Target: an elastic constant C12 of 54.3 GPa (within 4.0 GPa) among 9 crystals that contain copper. Candidates are calculated one at a time with r2SCAN using the unnamed plane-wave code.

The table lists the volume per atom of every candidate, taken from earlier calculations.

```
candidate	volume per atom (Å³)
AlCu2AgTe4 (I-42m)	27.7
CuIr3 (P-6m2)	13.7
Ga2CuAgSe4 (I-4)	23.3
NiCu6Pt (Fm-3m)	11.9
CuAg2Sn (I-4m2)	17.3
KNa2CuO2 (I4mm)	16.8
Zn2AlCu5 (I4/mmm)	12.3
TiAlCuW (F-43m)	14.6
Ga2InCuO4 (P-6m2)	11.8
```

In earlier results for crystals that contain copper, those whose volume per atom is larger mostly have a lower elastic constant C12. The selection follows this rule, restricted to crystals that contain copper.

1. A first calculation for TiAlCuW yields 140.6 GPa.
2. This is too high, so a crystal with a larger volume per atom is next: Ga2CuAgSe4, with 23.3 Å³. It gives 52.8 GPa.

This matches the target of 54.3 GPa within the tolerance, so the crystal is the one looked for.